Tuning the volume per atom of VReTe2S2 (P-6m2) by biaxial strain in the (0001) plane

To find the biaxial strain in the (0001) plane that gives VReTe2S2 (P-6m2) a volume per atom of 18.937 Å³ (within 0.060 Å³), we ran a series of PBE+D3(BJ) calculations in VASP. Only the settings 0, +1, +2 and +3 % can be used here, so any value in between has to be judged from these runs.

The first run, at 0 %, gives 18.787 Å³.

At this point the result is too low. It is known that stretching a crystal usually gives it more volume. Following that, the next run uses +1 %, and the value there is 19.073 Å³.

No setting meets the tolerance. The target of 18.937 Å³ lies between the results for 0 % and +1 %, which are neighbours among the available settings, but neither is close enough. The closest is +1 %, at 19.073 Å³. A straight line between the two results reaches the target at about +0.5 %.